The mean nearest-neighbour distance of crystals that contain chlorine and the choice of a crystal

Here the search runs over 12 crystals that contain chlorine. The aim is a mean nearest-neighbour distance of 2.992 Å, within 0.030 Å, and each candidate is calculated separately with vdW-DF-C09 in SIESTA. The following table lists the known mean atomic mass of every candidate.

| candidate | mean atomic mass (u) |
|---|---|
| SrClF (half-Heusler) | 47.4 |
| Cs2ClF (P4/mbm) | 80.1 |
| TiCl3 (P-31m) | 38.6 |
| NaClO3 (P2_1/m) | 21.3 |
| GaSbCl (P-3m1) | 75.6 |
| AgBiCl4 (C2/m) | 76.4 |
| CrCl3 (R-3) | 39.6 |
| SrCl2 (fluorite) | 52.8 |
| SrHgCl3 (R3c) | 78.9 |
| Bi4SeS3Cl4 (Pm) | 96.1 |
| ScCl (R-3m) | 40.2 |
| SrClF (P4/nmm) | 47.4 |

Among crystals that contain chlorine, a higher mean atomic mass has mostly gone together with a larger mean nearest-neighbour distance in earlier results, and the search makes use of this.

The search starts with SrClF (half-Heusler). Its mean nearest-neighbour distance is 2.796 Å.

This is too low, so the next candidate should have a higher mean atomic mass: SrCl2, with a mean atomic mass of 52.8 u. It gives 3.002 Å.

With this, the crystal that matches the target of 2.992 Å has been found.